**Tuning of the density of AlPtMo6 (P-4m2) by strain along [100] under uniaxial stress**

Sought is the strain along [100] under uniaxial stress at which AlPtMo6 (P-4m2) has a density of 11.04 g/cm³, within 0.02 g/cm³. Calculations with PBEsol in VASP are used. Results can be obtained at -3, -1.5, 0, +1.5 and +3 % and at no intermediate or additional settings.

The first run, at 0 %, gives 10.97 g/cm³.

It is known that stretching a crystal usually lowers its density. With the current value too low, -1.5 % was therefore chosen next, and 11.05 g/cm³ was obtained.

Since the target is reached within the tolerance, the search is complete.